# Search over strain along [110] under uniaxial stress for a prescribed density of SnO2 (Fd-3m)

This search determines the strain along [110] under uniaxial stress that brings the density of SnO2 (Fd-3m) to 5.670 g/cm³, within 0.006 g/cm³. Calculations use r2SCAN and are performed in VASP 6.6.1. Runs are available only at the following settings: -3.6, -2.4, -1.2 and 0 %.

First run: setting -3.6 %, result 5.711 g/cm³. Because stretching a crystal usually lowers its density, and the value obtained so far is too high, the search moves to -2.4 %. This run gives 5.671 g/cm³. This is within the tolerance, and the search ends.